What we set out to find was the biaxial strain in the (100) plane that brought the density of V12AlSn3 (Pmmm) to 6.980 g/cm³ within 0.008 g/cm³, using r2SCAN calculations in VASP. Only the settings 0, +0.75, +1.5 and +2.25 % are admissible for the calculations.

At 0 %, the starting point, the calculation gave 7.004 g/cm³. Since stretching a crystal usually lowers its density, and our value was too high, we went to +0.75 % next. It came out at 6.964 g/cm³. So the search ended without a setting that hit 6.980 g/cm³. The results for 0 % and +0.75 % sat on either side of it, and no setting lay between those two. Neither was within the tolerance. The nearer was +0.75 %, giving 6.964 g/cm³. By linear interpolation the target would have been reached at about +0.45 %.